Among 13 crystals that contain boron, one with a Young's modulus of 770.5 GPa within 10.0 GPa is sought. Candidates are calculated one after the other with PET-OMAD-S using UPET 0.3.1. For each candidate, the formation energy has been determined in previous calculations, as summarised in the table below.

| candidate | structure | formation energy (eV/atom) |
|---|---|---|
| Y2HfB6 | R-3m | -0.7519 |
| Sc6InSnB2 | Fm-3m | -0.5365 |
| Al2InB3N6 | P3m1 | -0.6805 |
| Ti6Ga2B | P-62m | -0.4658 |
| Ga2BSbAs2 | P3m1 | -0.0482 |
| B3SbAsP | Cm | 0.0136 |
| Ti4B3C | Pm | -0.8663 |
| AlB5As3N3 | Cm | -0.1871 |
| YB2 | P6/mmm | -0.6294 |
| Ga2BSb3 | P3m1 | 0.1716 |
| Zr2HfB6 | R-3m | -1.0717 |
| BaBC7 | Amm2 | -0.1731 |
| BN | zinc blende | -1.3894 |

For crystals that contain boron, previous results suggest that the formation energy and the Young's modulus tend to move in opposite directions: those with a higher formation energy mostly have a lower Young's modulus. This serves as a guide in the present search. Starting with Zr2HfB6, the calculated Young's modulus is 473.3 GPa. This value is too low, so a crystal with a lower formation energy is considered next: BN, whose formation energy is -1.3894 eV/atom. It gives 773.1 GPa. As this value is within the tolerance of the target, the search is concluded, and this crystal is the one sought.